# A worked example: thickness of a film with (11-20) faces and the mean nearest-neighbour distance of ZrHf (WC type)

The task is to find the thickness of a film with (11-20) faces at which ZrHf (WC type) has a mean nearest-neighbour distance of 2.98 Å. A result within 0.01 Å counts. We use AM05 in SIESTA 5.4.2. Keep in mind that we cannot pick any setting we like. Runs exist for 4.8, 6.3, 7.9 and 9.5 Å and nothing else.

The first run is at 9.5 Å. It gives 3.01 Å.

The first run sat at the edge of the available settings. Its result was too high, so every remaining candidate lies on one side. We try 6.3 Å and get 2.98 Å. That meets the tolerance. No further runs are needed.